Finding the biaxial strain in the (0001) plane that gives Ga4C3 (R-3m) a chosen minimum direct gap

We seek the biaxial strain in the (0001) plane at which Ga4C3 (R-3m) has a minimum direct gap of 1.33 eV, to within 0.01 eV, and we use EV93 in VASP 6.6.1 to find it. We take the crystal structures from relaxations carried out beforehand with HSE06. The calculations cover only the settings -1.6, -0.8, 0, +0.8 and +1.6 %.

At −1.6 %, the starting point, the calculation yields 1.38 eV. With the first run at the outermost setting and its value too high, all remaining settings lie on a single side. The calculation therefore continues with 0 %, which yields 1.28 eV. A straight line through the two latest runs meets the target near −0.80 %. The closest setting on offer is −0.8 %. It returns 1.34 eV. With this value inside the tolerance, the search stops. It takes three runs in all.